# AlN (wurtzite): minimum direct gap as a function of strain along [11-20] under uniaxial stress

Which strain along [11-20] under uniaxial stress gives AlN (wurtzite) a minimum direct gap of 4.04 eV? The tolerance is 0.01 eV. Runs with PBE in FLEUR MaX-R8.1 settle this. Before these calculations, all structures were relaxed with PBEsol. Each run must use one of the settings 0, +1, +2 and +3 %.

Starting at 0 % gives a value of 4.18 eV. The opening run used the extreme setting at one end. Its value lay above the target. The remaining candidates all lie on one side of it. Of these, +2 % comes next. It yields 4.04 eV. This value counts as a match for the target of 4.04 eV. The search ends here.